# Finding a crystal with a required density of states near the Fermi level among crystals that contain vanadium

We wish to identify which of 15 crystals that contain vanadium comes within 0.03 states/eV per atom of a density of states near the Fermi level of 0.45 states/eV per atom. Each candidate is calculated separately in the unnamed plane-wave code with PBE.

The table below lists the mean nearest-neighbour distance of each candidate, as known from earlier calculations.

| candidate | mean nearest-neighbour distance (Å) |
|---|---|
| Hf2Ti2VSi3 (Pm) | 2.5484 |
| V2CrWN2 (P4mm) | 2.0223 |
| VSi2 (P6_222) | 2.4895 |
| HfVCr4C4 (C2/m) | 1.9939 |
| V2Mo (cubic Laves) | 2.6205 |
| ScTa2V (Pmm2) | 2.8152 |
| TiVW2 (P2/m) | 2.6614 |
| VMoO5 (Amm2) | 1.8680 |
| ScNb2VB4 (Amm2) | 2.0997 |
| Hf2V2WMo (C2/m) | 2.7682 |
| SrVO3 (cubic perovskite) | 2.0894 |
| VFe5Ge2Sn2 (Cm) | 2.5458 |
| VWMoSi6 (Fmm2) | 2.5885 |
| SrVCdO4 (I4mm) | 2.0543 |
| VZn2Ge (P4/mmm) | 2.6760 |

Among crystals that contain vanadium, a larger mean nearest-neighbour distance has mostly gone together with a higher density of states near the Fermi level in earlier results. This helps us decide which candidate to try next.

Our starting candidate is VSi2, whose density of states near the Fermi level is found to be 0.59 states/eV per atom. This is too high, so we next choose a crystal with a smaller mean nearest-neighbour distance: ScNb2VB4, whose mean nearest-neighbour distance is 2.0997 Å. It gives 0.47 states/eV per atom. This crystal meets the target within the tolerance, which concludes the search.